The target is a work function of 4.594 eV, with a tolerance of 0.030 eV, and the candidates are 14 films with (110) faces that contain silicon. Their work function is calculated individually with PBEsol in the unnamed code. The following table lists the candidates together with their mean nearest-neighbour distance, taken from earlier calculations.

\begin{tabular}{lrrr}
\hline
candidate & crystal structure & film & mean nearest-neighbour distance (Å) \\
\hline
HfPtSi(110) & Pnma & 5.0 Å & 2.49 \\
MnFeCoSi(110) & – & 8 Å, Fe at the surface & 2.35 \\
Mn2CrFePd2Si2(110) & – & 8 Å, Cr at the surface & 2.47 \\
HfTiSi2Ge2(110) & F222 & 4.3 Å & 2.57 \\
MnCoNiSi(110) & – & 8 Å, Ni at the surface & 2.37 \\
Mn5Al3Co10Si2(110) & – & 10 Å, Si at the surface & 2.38 \\
WSi2(110) & I4/mmm & 20.4 Å & 2.56 \\
IrRuSi2(110) & P4/mmm & 10.5 Å & 2.46 \\
TiNbSi4(110) & F222 & 8.3 Å & 2.51 \\
CdSiBi2(110) & I-42d & 9.2 Å & 2.71 \\
Mn2FeCuPd2Si2(110) & – & 8 Å, Cu at the surface & 2.47 \\
LaPt2Si2(110) & P4/nmm & 4.3 Å & 2.51 \\
Ti7Ru14Si5Sn2(110) & – & 15 Å, Sn at the surface & 2.54 \\
Al6Ni5Ru5Si4(110) & – & 10 Å, Si at the surface & 2.46 \\
\hline
\end{tabular}

In earlier results for films with (110) faces that contain silicon, the mean nearest-neighbour distance and the work function mostly move in opposite directions, a larger mean nearest-neighbour distance corresponding to a smaller work function. This trend directs the search. Starting with HfPtSi(110), one obtains 4.419 eV. The result falls short of the target. The next candidate is therefore IrRuSi2(110), whose mean nearest-neighbour distance is smaller at 2.46 Å. Its result is 4.857 eV. This is too high, so a crystal with a larger mean nearest-neighbour distance is taken next: Mn2CrFePd2Si2(110), with a mean nearest-neighbour distance of 2.47 Å. It gives 4.596 eV. This crystal is therefore the one sought, and the search ends.